## Finding the biaxial strain in the (11-20) plane that gives In2O3 (R-3c) a chosen in-plane stress

The target is an in-plane stress of 1.8 GPa for In2O3 (R-3c). A deviation of up to 0.4 GPa is acceptable. We change the biaxial strain in the (11-20) plane and calculate with PBEsol in VASP. Only the following settings can be chosen for a run: -1.5, -0.75, +0.75 and +1.5 %.

Let us start with −0.75 %. The result is −1.8 GPa. The current value is too low. Here the physics helps, since more stretching needs more tensile stress. The next setting is therefore +1.5 %. It gives 3.3 GPa. The last two runs define a straight line. That line hits the target near +0.84 %. We run at +0.75 %, the nearest setting, and obtain 1.7 GPa. This is within the tolerance. So the search stops here.